The thickness of a hydrogen-capped film with (11-20) faces is sought at which the minimum direct gap of Si3Ge (R3m) comes to 1.072 eV, to within 0.030 eV. Runs use LDA with GPAW 26.7.0. Before these calculations, all structures had been relaxed with PBEsol. The answer is limited to the computed settings, which are 5.8, 7.8, 9.7 and 11.6 Å.

Starting at 11.6 Å, the run gives 0.831 eV. A value below the target at the end of the range leaves only one direction open. The run with 7.8 Å comes next and gives 1.091 eV. This value is close enough to 1.072 eV, so no further runs are needed. Total: two runs.